Using r2SCAN in VASP, we calculate the density of one candidate after another from 15 crystals that contain nitrogen until one comes within 0.2 g/cm³ of 14.0 g/cm³. The mean atomic mass is already known for every candidate and is listed in the table below.

\begin{tabular}{lrr}
\hline
candidate & structure & mean atomic mass (u) \\
\hline
Ga4P3N & P3m1 & 48.2 \\
Ga2AsN & P4/mmm & 57.1 \\
Al4SbN3 & Pm & 34.0 \\
GaN & CsCl type & 41.9 \\
Ga4P3N & Amm2 & 48.2 \\
LaAl3N4 & Pm & 34.5 \\
Ga4AsN3 & Amm2 & 49.5 \\
Al2GaN3 & P-4m2 & 27.6 \\
BN & Amm2 & 12.4 \\
GaAlN2 & P4/mmm & 31.2 \\
GaAl3N4 & P3m1 & 25.8 \\
Mg3MoN4 & Pmn2\_1 & 28.1 \\
H7NF4 & R3c & 8.1 \\
ZrN & rock salt & 52.6 \\
TaN & P6/mmm & 97.5 \\
\hline
\end{tabular}

Earlier results for crystals that contain nitrogen show that those with a higher mean atomic mass mostly have a higher density. This guides the choice of the next candidate.

We start with Ga4P3N (Amm2). Its density is 4.5 g/cm³.

That is too low, so the next candidate is a crystal with a higher mean atomic mass: Ga2AsN, whose mean atomic mass is 57.1 u. It gives 6.5 g/cm³.

Assuming a straight line through the last two results gives an estimated mean atomic mass of 90.5 u. Of the candidates still open, TaN, with 97.5 u, is closest. It gives 14.0 g/cm³.

That matches the target, 14.0 g/cm³, and the search ends here.